### Search over biaxial strain in the (001) plane for a given mean nearest-neighbour distance of AlGa2As3 (Imm2)

For AlGa2As3 (Imm2), the mean nearest-neighbour distance depends on the biaxial strain in the (001) plane. Runs with PBEsol in VASP find the biaxial strain in the (001) plane that gives 2.462 Å, within 0.002 Å. Only the settings -2, -1, 0, +1 and +2 % can be computed.

At 0 %, the first run gives 2.452 Å.
The value is too low. We know that stretching a crystal usually moves its atoms apart. So we move to +2 %. The result is 2.469 Å.
From the last two runs, a straight line puts the target at about +1.2 %. At +1 %, the closest setting, the run gives 2.461 Å.
This matches 2.462 Å within the tolerance. The search stops after three runs.